The task is to find, among 11 crystals of space group C2, a crystal whose effective hole mass is 2.08 mₑ within 0.10 mₑ. I run PBE in CP2K for one candidate after another. For the structures themselves I relied on a prior relaxation with PBEsol.

Here is the minimum direct gap of each candidate, as known from previous calculations.

```
candidate   minimum direct gap (eV)
YScTi2O7                       3.86
Si3CO8                         6.35
TiSi2O6                        4.34
HfSi2O6                        5.50
LaLuTa2O8                      4.09
LiAgP2Se6                      0.82
Al5Ga2As7                      1.53
ZnGa2Se2S2                     1.83
Li2TaNbO6                      3.90
ZrSi2O6                        5.56
ZnCd2S3                        1.37
```

To pick candidates, I rely on what earlier results show for crystals of space group C2: those with a larger minimum direct gap mostly have a larger effective hole mass.

I start with TiSi2O6. The calculation gives 2.67 mₑ.

Since the value is too high, I move to YScTi2O7, whose minimum direct gap is smaller at 3.86 eV. The result is 1.67 mₑ.

By a straight line through the two latest results, the target should lie at a minimum direct gap near 4.06 eV. The remaining crystal closest to this is LaLuTa2O8 (4.09 eV). Its result is 2.07 mₑ.

It matches the target of 2.08 mₑ within the tolerance, so this is the crystal I was looking for.